The strain along [11-20] under uniaxial stress is varied until the volume per atom of GaBAsN (P-6m2), calculated with PBE+D3(BJ) in VASP, lies within 0.01 Å³ of 15.93 Å³. Calculations are available only at -1, 0, +1 and +2 %.

The first result, at −1 %, is 15.82 Å³. So far the result is too low, and stretching a crystal usually gives it more volume. The search therefore continues with +1 %, giving 16.01 Å³. Through the last two results, a straight line meets the target at about +0.2 %, so the next run is at 0 %. It gives 15.93 Å³. The search therefore ends, since the result is within the tolerance.